The aim here is to find the biaxial strain in the (001) plane at which the band gap of GaHO2 (Pmn2_1) reaches 3.50 eV, within 0.03 eV. This is done with calculations using WC in GPAW. Before these calculations, the crystal structures were relaxed with r2SCAN, which is another method. Calculations can only be carried out at the following settings: -1, 0, +1 and +2 %.

The first run, at 0 %, gives 3.31 eV.

This is lower than the target. To see which direction helps, a second run is made at +2 %, with a result of 2.91 eV.

The last two results suggest, using a straight line, that the target lies at about −0.9 %. The run at −1 %, the nearest available setting, gives 3.50 eV.

Since this lies within the tolerance, no further runs are needed.